### Finding the biaxial strain in the (001) plane that gives FeNi3 (Cu3Au type) a chosen volume per atom

At which biaxial strain in the (001) plane does the volume per atom of FeNi3 (Cu3Au type) reach 10.706 Å³, to within 0.020 Å³? Calculations with PBEsol in the unnamed code are used to find out. The choice of settings is limited to -1.2, 0, +1.2 and +2.4 %, and no further values can be calculated.

We begin at 0 %, which gives 10.610 Å³. The value so far is too low. Since stretching a crystal usually gives it more volume, the next setting to try is +2.4 %, which gives 10.816 Å³.

From the last two runs, a linear estimate places the target near +1.1 %. The run at +1.2 %, the nearest available, yields 10.718 Å³. That is close enough to the target to count, and the search ends here.